## A crystal with a chosen density among crystals that contain germanium

The goal here is to find, among 11 crystals that contain germanium, one with a density of 4.721 g/cm³, within 0.300 g/cm³. Candidates were calculated one after another with PBE in VASP.

We already know the mean atomic mass for all candidates, as shown below.

| candidate | structure | mean atomic mass (u) |
|---|---|---|
| MgGeN2 | Pna2_1 | 31.2 |
| MgCoGe2N4 | Cm | 35.6 |
| PdPt3Si2Ge2 | Pm | 111.6 |
| ZnGeO3 | Ibam | 37.2 |
| PdIr3Si2Ge2 | Pm | 110.6 |
| Cs2GePbI6 | P4/m | 130.7 |
| Ti3GeO8 | Immm | 28.7 |
| Ge3C | P-4m2 | 57.5 |
| AlNi6Ge | P4/mmm | 56.5 |
| GeSb2Te4 | I-4m2 | 118.1 |
| Co2PtGe6 | Immm | 83.2 |

The choice is guided by earlier results for crystals that contain germanium. In these, crystals with a higher mean atomic mass mostly also have a higher density. A first calculation for Ge3C yields a density of 5.450 g/cm³. That is too high, so a crystal with a lower mean atomic mass comes next: AlNi6Ge, with a mean atomic mass of 56.5 u. It gives 8.222 g/cm³. Contrary to the rule of thumb, AlNi6Ge took the value further from the target. The mean atomic mass is evidently not the only factor, so the search carries on. Since the value is too high, the next candidate should have a lower mean atomic mass. That is Ti3GeO8, at 28.7 u, and it yields 4.551 g/cm³. That matches the target of 4.721 g/cm³, and the search ends with this crystal.